The aim is to find, among 11 crystals that contain arsenic, a crystal whose estimated Vickers hardness is 5.93 GPa to within 0.09 GPa. Candidates are calculated one after another using PBE in VASP 6.6.1. The formation energy of each candidate is known from earlier calculations and is listed below.

\begin{tabular}{lrr}
\hline
candidate & structure & formation energy (eV/atom) \\
\hline
In2AsN & P-4m2 & 0.127 \\
AlGaInAsP2 & Pmm2 & -0.387 \\
Al3AsPN & P3m1 & -0.493 \\
AlGaInAs3 & P3m1 & -0.323 \\
Al4Sb3As & P-43m & -0.225 \\
Al5As2PN2 & R3m & -0.493 \\
Ga4SbAsP2 & Pmm2 & -0.290 \\
Al2Ga2SbAs3 & Pm & -0.328 \\
Al2In2As3P & Pmm2 & -0.360 \\
In3AsP2 & I-4m2 & -0.230 \\
Al2GaAsP2 & Imm2 & -0.517 \\
\hline
\end{tabular}

Among crystals that contain arsenic, a higher formation energy has in earlier results mostly gone together with a lower estimated Vickers hardness. The search makes use of this tendency. Calculation begins with Al2GaAsP2, which gives 6.86 GPa. The result is too high, so a crystal with a higher formation energy is taken next: Al2Ga2SbAs3, with a formation energy of −0.328 eV/atom. It gives 5.55 GPa. A linear estimate places the target at a formation energy of about −0.383 eV/atom. The closest remaining choice, AlGaInAsP2 with −0.387 eV/atom, returns 5.90 GPa. This crystal therefore meets the requirement, and the search concludes after three runs.